The task is to find which of 11 crystals of space group P3m1 reaches a volume per atom of 24.6 Å³ ±0.6 Å³. Candidates are run one by one with PBEsol in VASP.

The mean atomic mass is already known for each candidate:

| candidate | mean atomic mass (u) |
|---|---|
| ZrHfCr4N6 | 46.81 |
| Co2Ni2GeSn | 71.10 |
| InNiSn | 97.41 |
| Hg8SeS7 | 119.26 |
| LaYSc2O6 | 41.37 |
| FeMoSbP | 76.13 |
| LaAl3O6 | 31.59 |
| AlGaAuP3 | 64.43 |
| Ga2CO | 41.86 |
| Cd4TeSeS2 | 90.04 |
| CdGeAsN | 68.49 |

For crystals of space group P3m1, previous calculations show mean atomic mass and volume per atom mostly rising together: a higher mean atomic mass, a larger volume per atom. The choice follows from that. Starting with Ga2CO: 12.3 Å³. As the value fell short of the target, Cd4TeSeS2, whose mean atomic mass is higher at 90.04 u, was calculated next and gave 27.8 Å³. A linear estimate from the last two points gives a mean atomic mass of about 80.09 u. FeMoSbP (76.13 u) is nearest and gives 15.2 Å³. The search stops here with no candidate found. Both the data so far and the guiding rule point to a mean atomic mass between 76.13 u and 90.04 u. No untried crystal has one in that range. The closest after three runs was the value for Cd4TeSeS2, 27.8 Å³.